This section finds the thickness of a film with (100) faces at which the density of states near the Fermi level of TaGa3 (I4/mmm) comes to 0.63 states/eV per atom, within 0.02 states/eV per atom, using calculations with PBEsol in SIESTA 5.4.2. Calculations are available only at 3.8, 5.7, 7.6 and 9.5 Å.

The search begins at 7.6 Å, which gives 0.47 states/eV per atom. This is below the target. One run does not show which way to go, so a second run is made at 5.7 Å. It gives 0.64 states/eV per atom. That is close enough to the target of 0.63 states/eV per atom, and the search stops here.